Screening crystals that contain molybdenum for a target transverse speed of sound

Among 9 crystals that contain molybdenum, one with a transverse speed of sound of 5.7 km/s to within 0.1 km/s is sought. Candidates are calculated one after another, using PET-OMAD-S in UPET.

The volume per atom of each candidate is known from earlier calculations and is listed below.

\begin{tabular}{lr}
\hline
candidate & volume per atom (Å³) \\
\hline
V3MoN4 (P-6m2) & 8.740 \\
RuWMo2 (Heusler) & 15.045 \\
LiTa2Mo (Heusler) & 15.703 \\
TiMo3N4 (P-6m2) & 9.703 \\
HfMoN2 (P-3m1) & 10.722 \\
TaMo (CsCl type) & 16.307 \\
TaMo2 (Fmmm) & 16.018 \\
CuPtMo6 (Pm-3) & 14.797 \\
Na2ZrMoO6 (R3) & 12.117 \\
\hline
\end{tabular}

Among crystals that contain molybdenum, a larger volume per atom has in earlier results mostly gone with a lower transverse speed of sound, and the choice is made accordingly.

The search begins with TiMo3N4, which gives 4.9 km/s. This is below the target, so a crystal with a smaller volume per atom is taken next: V3MoN4, with a volume per atom of 8.740 Å³. It gives 5.7 km/s. This lies within the tolerance, which identifies this crystal as the one sought.